For Zr3HfO8 (P4/mmm) I looked for the pressure that gives a lattice parameter a of 3.5308 Å, accepting a deviation of up to 0.0010 Å. The calculations were done with LDA in Quantum ESPRESSO. The settings open to me are 0, 1.5, 3, 4.5 and 6 GPa. Nothing in between can be run.

Starting point: 0 GPa, with a result of 3.5501 Å.
The value so far is too high. Since pressure usually shortens the lattice parameters, I moved to 3 GPa, which gave 3.5374 Å.
The straight line through the last two results meets the target at about 4.6 GPa. At 4.5 GPa, the closest setting, the result is 3.5313 Å.
This value is acceptable, and I stopped the search.

For reference, I have collected all runs in the table that follows, in the order in which they were made.

```
pressure (GPa)   a (Å)
0               3.5501
3               3.5374
4.5             3.5313
```